### Target lattice parameter a for TaVN2 (P-6m2): search over pressure

The question for TaVN2 (P-6m2) is which pressure gives a lattice parameter a of 2.8301 Å within 0.0020 Å. Runs with PBEsol in CP2K settle it. The setting can take the values 0, 3, 6 and 12 GPa, and runs at intermediate settings are not possible.

At 0 GPa, the first result is 2.8387 Å. The value so far is too high. Since pressure usually shortens the lattice parameters, the next run moves to 3 GPa. It gives 2.8300 Å.

That meets the target of 2.8301 Å within the tolerance. The search ends after two runs. Exactly 2.8301 Å would occur at about 2.97 GPa, interpolated between the runs.